Let's find the share of Sb replaced by Bi at which the lattice parameter b of Sb2Te3 (single layer) hits 10.8576 Å, within 0.0100 Å. We use CP2K with PBE for each run. The settings we can run are 0, 25, 50, 75 and 100 %, and those are the only ones available to us.

We begin at 25 %, which gives 10.9013 Å. The result is too high, and we need a second point to know which way to move. At 75 % we get 11.0404 Å.

From the last two runs, a linear estimate says about 9 %. We go to 0 %, as close as we can get, and the result is 10.8624 Å. This is close enough to 10.8576 Å, and we can stop after three runs.